## Tuning the lattice parameter c of GeSnPb4 (P3m1) by pressure

For GeSnPb4 (P3m1), we seek the pressure giving a lattice parameter c of 11.577 Å, with a tolerance of 0.006 Å, from r2SCAN calculations carried out in the unnamed plane-wave code. Calculations are available only at 0, 0.5, 1 and 1.5 GPa.

Starting at 0 GPa, we obtain 11.706 Å.

The value so far is too high. Since pressure usually shortens the lattice parameters, the next run used 1 GPa, which gave 11.617 Å.

From the last two runs, a linear estimate puts the target at about 1.45 GPa. The closest available setting is 1.5 GPa, which gives 11.578 Å.

With this, the search for 11.577 Å is complete after three runs.